**Which of the crystals that contain antimony has the wanted minimum direct gap**

Among 10 crystals that contain antimony, I looked for one with a minimum direct gap of 0.82 eV, within 0.06 eV. I calculated the minimum direct gap with HSE03 in the unnamed code, one candidate at a time. The structures used here had already been relaxed with PBE+D3(BJ).

The table below gives the known mean atomic mass of every candidate.

```
candidate     structure  mean atomic mass (u)
InSb3Te2Se3S         Cm                   100
Bi3SbTe3Se3          Pm                   137
BiSb3Te2Se3S         Cm                   110
Sb2Br3Cl3            Pm                    74
BiSbTe3             R3m                   143
TaSbC2              R3m                    82
Sc3SbTe3Se3          Pm                    88
VSbC2               R3m                    49
NbSbC2              R3m                    60
Bi3SbTe3Se3         R3m                   137
```

The choice of candidates follows earlier results for crystals that contain antimony: there, those whose mean atomic mass is higher mostly have a minimum direct gap that is smaller.

I started with Sb2Br3Cl3, whose minimum direct gap came out as 3.50 eV. To bring the value down, I turned to a crystal with a higher mean atomic mass. That was BiSbTe3, at 143 u, which gave 0.32 eV. Too low. I picked Bi3SbTe3Se3 (R3m) next, with a lower mean atomic mass of 137 u, and obtained 0.39 eV. The last two results place the target at a mean atomic mass of about 100 u on a straight line. Nearest among the remaining crystals is InSb3Te2Se3S (100 u), which gave 0.79 eV. With this result within the tolerance, the search is over after four runs, and this is the crystal I was after.